The strain along [001] under uniaxial stress at which the band gap of NaBF4 (Cmcm) reaches 14.502 eV, within 0.006 eV, is sought. It is determined by calculations with GLLB-SC in GPAW 26.7.0. Prior to these calculations, all structures were relaxed using PBEsol. Runs are limited to the following settings: -1.2, 0, +1.2 and +2.4 %.

The search is begun at +1.2 %, where 14.489 eV is found. This is too low. Since one run does not show which direction to take, a second run is made at +2.4 %, giving 14.453 eV. The last step went in the wrong direction, so 0 %, on the other side, is tried next. It gives 14.521 eV. Although the target of 14.502 eV lies between the results for the adjacent settings 0 % and +1.2 %, both results are outside the tolerance, and the search is closed without a match. The closest value, 14.489 eV, is obtained at +1.2 %. Interpolating linearly between the two results gives about +0.7 % for the target.

A complete record of the runs, arranged in the order of execution, is given in the table below.

| strain (%) | band gap (eV) |
|---|---|
| 1.2 | 14.489 |
| 2.4 | 14.453 |
| 0 | 14.521 |